**Screening crystals of space group Amm2 that contain fluorine for a prescribed band gap**

Which of 14 crystals of space group Amm2 that contain fluorine has a band gap of 4.5 eV, within 0.2 eV? Candidates are calculated one at a time with PBEsol in VASP 6.6.1.

The formation energy of each candidate is known from earlier calculations. The values are listed below.

| candidate | formation energy (eV/atom) |
|---|---|
| NbSe2F | -1.10 |
| NaLiMg2F6 | -3.24 |
| VTlF8 | -2.31 |
| SnPbPF | -0.61 |
| NbTlF8 | -2.54 |
| Sr3CaHF7 | -3.53 |
| BaSr3HF7 | -3.50 |
| TaTlF8 | -2.59 |
| Cs3Mn2CrF12 | -2.67 |
| RbAgB2F8 | -2.63 |
| TlSbF8 | -2.03 |
| Sr3MgHF7 | -3.35 |
| NbAlF8 | -3.17 |
| Na2AlGaF8 | -3.03 |

We rely on a trend found in earlier results for crystals of space group Amm2 that contain fluorine. A higher formation energy there mostly comes with a smaller band gap. This trend informs which candidate to try. The first calculation, for Sr3MgHF7, gives 4.1 eV. The value lies below the target. The next choice is BaSr3HF7, with a lower formation energy of -3.50 eV/atom. It gives 4.6 eV. This crystal meets the target within the tolerance. The search is complete.